# A search of crystals that contain oxygen for a specified minimum direct gap

Using vdW-DF-cx in Quantum ESPRESSO, we compute the minimum direct gap of 12 crystals that contain oxygen one by one until a candidate reaches 1.25 eV within 0.10 eV. The crystal structures come from a prior relaxation with PBEsol.

The table below lists the mean atomic mass, which we know in advance for all candidates.

```
candidate   structure  mean atomic mass (u)
HfTiO4             Pc                  48.4
MgZnO2           R-3m                  30.4
Ba2TiSnO6      P4/mmm                  53.7
SrCa2Ti3O9       Amm2                  30.4
MgTiO3           R-3c                  24.0
K2CaC2O6         R-3m                  21.7
Li2TaNbO6          R3                  38.4
Au2O3            Fdd2                  88.4
AlAsO4         P3_121                  27.7
Bi2SeO2        I4/mmm                 105.8
Mg2ZnO3        I4/mmm                  27.0
GeO2             Pa-3                  34.9
```

The choice of candidates follows a trend seen in earlier results for crystals that contain oxygen. In these, a higher mean atomic mass usually comes with a smaller minimum direct gap. The first candidate is Li2TaNbO6, whose minimum direct gap comes out at 3.57 eV. Since the result is too high, the next candidate has a higher mean atomic mass. Au2O3 (88.4 u) gives 1.25 eV. With this result inside the tolerance, the search identifies this crystal and concludes after two runs.